### Screening crystals that contain niobium for a target Debye temperature

We sought, among 11 crystals that contain niobium, a crystal with a Debye temperature of 704.5 K to within 20.0 K. Candidates were calculated one after another with PBE using CP2K 2026.2. Values of the volume per atom from earlier calculations are collected for all candidates in the following table.

| candidate | volume per atom (Å³) |
|---|---|
| NbMo2 (Fmmm) | 16.4 |
| NbN (WC type) | 10.9 |
| Ta3Nb (Fm-3m) | 18.2 |
| TaNbP2 (Pmm2) | 16.0 |
| NbRh3 (Cu3Au type) | 14.8 |
| Nb2CrSi6 (C222) | 13.9 |
| NbC (rock salt) | 11.2 |
| NbRu3 (Cu3Au type) | 14.9 |
| Li3NbTe3S (R3m) | 33.9 |
| K2NbBiO6 (Fm-3m) | 14.3 |
| NbTeF2 (P4/mmm) | 23.1 |

Earlier results for crystals that contain niobium show that those with a larger volume per atom mostly have a lower Debye temperature. This trend was used to guide the choice among the candidates.

For NbTeF2, the first candidate, the calculation yields 318.1 K. Since the result is too low, NbN, whose volume per atom is smaller at 10.9 Å³, was calculated next, giving 755.9 K. Linear estimation from the two most recent results points to a volume per atom of about 12.3 Å³. Among the remaining crystals, NbC, with 11.2 Å³, is closest and gave 762.1 K. Contrary to the rule of thumb, the result for NbC moved away from the target, indicating that the volume per atom is not the only factor. To lower the result, we selected a crystal with a larger volume per atom: K2NbBiO6, at 14.3 Å³. Its calculation yields 533.2 K. Fitting a straight line to the last two points, the target corresponds to a volume per atom near 12.0 Å³. Nb2CrSi6, at 13.9 Å³, is the nearest candidate left and yields 691.5 K. This crystal thus satisfies the target of 704.5 K within the tolerance and is the one sought.